## Pressure required for a given volume per atom in Na2O (antifluorite)

For Na2O (antifluorite), the pressure is varied until the volume per atom comes to 12.704 Å³ within 0.090 Å³. Method: PBEsol, program: VASP 6.6.1. No settings other than 0, 2.5, 5 and 7.5 GPa can be run.

Run 1, at 0 GPa: 14.085 Å³. Because pressure lowers the volume per atom, and the value obtained so far is too high, the search was moved to 5 GPa. This run gave 12.939 Å³. Since the last step fell short, the setting is moved on to 7.5 GPa, which gives 12.514 Å³. The search ends without a match. 5 GPa and 7.5 GPa are adjacent settings whose results bracket the target of 12.704 Å³, yet both fall outside the tolerance. 7.5 GPa comes closest, at 12.514 Å³. Linear interpolation between them gives about 6.4 GPa for the target.